## A search over the shear strain between [110] and [001] for a target mean nearest-neighbour distance of NiRuGe2 (P4/mmm)

Calculations with PBE in GPAW are used to find a shear strain between [110] and [001] for NiRuGe2 (P4/mmm). At that setting, the mean nearest-neighbour distance should equal 2.561 Å within 0.004 Å. Runs are possible at 0, +1.8, +3.6 and +5.4 %, and at no other setting.

At 0 %, the starting point, the value is 2.586 Å.

The value from the first run is too high. That run used the outermost setting, so nothing lies further in that direction. We therefore turn to +1.8 %, and obtain 2.560 Å.

The result is close enough to 2.561 Å. The search is complete after two runs.